Goal: a maximum zone-centre phonon frequency without LO shift of 746.0 cm⁻¹, within 90.0 cm⁻¹, among 11 crystals of space group Pmn2_1. The maximum zone-centre phonon frequency without LO shift comes from PBE calculations in VASP, one candidate at a time. For each candidate, the table below lists the mean nearest-neighbour distance from earlier calculations.

```
candidate  mean nearest-neighbour distance (Å)
GaInP2                                    2.43
AlNi2As                                   2.37
LiAgCl2                                   2.43
Mg2SeS                                    2.50
TiGeO4                                    1.92
OsAsP                                     2.36
ZnCdSe2                                   2.53
InHO2                                     1.45
Si2Ge3Sn                                  2.44
AlHO2                                     1.37
HgCdTe2                                   2.87
```

For crystals of space group Pmn2_1, those whose mean nearest-neighbour distance is larger have mostly had a maximum zone-centre phonon frequency without LO shift that is lower, according to earlier results. That guides which candidate comes next.

Starting with AlNi2As, the maximum zone-centre phonon frequency without LO shift is 338.4 cm⁻¹.

The result is below the target. I turn to a crystal with a smaller mean nearest-neighbour distance, OsAsP (2.36 Å), which gives 464.7 cm⁻¹.

Since the value is too low, a smaller mean nearest-neighbour distance is needed. TiGeO4 has 1.92 Å and gives 775.7 cm⁻¹.

This is the crystal that was looked for, so the search ends here.